**Finding a crystal with a target maximum zone-centre phonon frequency without LO shift among crystals that contain tin**

The question is which of 10 crystals that contain tin has a maximum zone-centre phonon frequency without LO shift of 890 cm⁻¹, within 9 cm⁻¹. The maximum zone-centre phonon frequency without LO shift was calculated for one candidate at a time, with PET-OMat-S+D3(BJ) in UPET. For each candidate, the bulk modulus from earlier calculations is as follows.

```
candidate,structure,bulk modulus (GPa)
TiSn2S6,C2/m,40
ZnSnSe2,R3m,28
HfSnSe3S,P3m1,39
SiSnC2,P6_3mc,163
PtSnSe2S2,Pm,52
GeSn2Se5S,Cm,34
K2MgSnF6,C2/m,47
HfSn2S6,C2/m,39
ZrSnSe2S2,Pm,37
Cs6ZnSnTe6,Cm,12
```

As a guide, earlier results for crystals that contain tin suggest that a higher bulk modulus usually goes with a higher maximum zone-centre phonon frequency without LO shift, and candidates are chosen on that basis.

Starting with TiSn2S6, the result is 348 cm⁻¹. Too low, so PtSnSe2S2 was next, as its bulk modulus of 52 GPa is higher. The result was 310 cm⁻¹. For PtSnSe2S2, the outcome departed from the target instead of approaching it, indicating that the bulk modulus is only a rough guide. Since the result is below the target, I chose a crystal with a higher bulk modulus, namely SiSnC2 (163 GPa), which gave 887 cm⁻¹. This crystal is accordingly the one that was being looked for, and no further candidates need to be examined.